Which of 17 crystals of space group Cm has a volume per atom of 28.33 Å³, within 0.80 Å³? To find out, we calculate the volume per atom for one candidate after another with LAK in VASP. For guidance, the table below gives the known mean atomic mass of each candidate.

```
candidate    mean atomic mass (u)
AlGa3B2N6                    28.5
CsSrBr3                      92.0
ScAl3N4                      22.7
Al3GaSb3P                    68.4
Ga4As3P                      66.8
Ga3AlN4                      36.5
Al3GaSb3As                   73.9
SiGe2Sn3                     88.2
Ir3Te5Se                    143.7
TiCrCN                       31.5
YAl2GaN4                     33.6
Si3GeSn2                     65.7
Mg3Cd3Se4S2                  65.8
AlGa3Sb4                     90.4
Mg2Cd2TeSe3                  79.7
Al4SbP3                      40.3
ScAlIn2N4                    44.7
```

Earlier results for crystals of space group Cm show that those with a higher mean atomic mass mostly have a larger volume per atom, and this guides which candidate to try next. A first calculation for Mg2Cd2TeSe3 gives a volume per atom of 30.16 Å³. The target lies below this value. The next crystal should have a lower mean atomic mass, and Al3GaSb3As, at 73.9 u, is chosen. Its result is 28.83 Å³. This crystal meets the tolerance, and the search closes after two runs.